### The biaxial strain in the (001) plane at which Mg7SiN6 (Ibam) reaches a target band gap

At which biaxial strain in the (001) plane does Mg7SiN6 (Ibam) have a band gap of 1.49 eV, within 0.01 eV? We answer this question with PBE calculations in VASP 6.6.1. Only the settings -1.6, -0.8, 0, +0.8 and +1.6 % are open to us for calculations.

We begin with a run at 0 %, which gives 1.57 eV.

Because the result is too high and one run gives no direction, we add a run at +1.6 %, which yields 1.42 eV.

A straight line through the last two runs reaches the target at about +0.85 %. The nearest available setting is +0.8 %, which gives 1.50 eV.

This meets the target of 1.49 eV within the tolerance, and the search finishes after three runs.